# Choosing one of the crystals that contain aluminium by its shear modulus

My aim was to find a crystal among 11 crystals that contain aluminium with a shear modulus of 86.4 GPa, allowing a deviation of 3.0 GPa. Each candidate was calculated separately with PET-OMAD-S in UPET 0.3.1.

I started from earlier calculations of the formation energy, which I collected for all candidates in this table:

```
candidate           formation energy (eV/atom)
Ta3AlC (Pm-3m)                          −0.285
AlGa3InN5 (R3m)                         −0.606
ScAl2B5P8 (Cm)                          −0.208
Al2HgTe4 (I-4)                          −0.336
Al3GaSb2AsP (Pm)                        −0.260
ScAl2BiN4 (R-3m)                        −0.853
Y2ScAlN4 (P2/m)                         −1.635
Al3Rh (Cu3Au type)                      −0.495
Al2Ga2PN3 (Pm)                          −0.709
Al4Sb3As (Amm2)                         −0.174
AlGaCu (Pmmm)                           −0.007
```

Since earlier results for crystals that contain aluminium show that a higher formation energy mostly means a lower shear modulus, I used the formation energy to decide where to look next.

The first candidate I calculated was Al4Sb3As, and its shear modulus came out as 30.1 GPa. Because the result was too low, I looked for a lower formation energy and chose ScAl2BiN4 at −0.853 eV/atom. I got 117.4 GPa. Using the last two results for a linear estimate, I expected the target at a formation energy of about −0.612 eV/atom. Among the remaining crystals, AlGa3InN5 with −0.606 eV/atom was the nearest, and its result was 86.8 GPa. That meets the target of 86.4 GPa within the tolerance, so this is the crystal I wanted, found after three runs.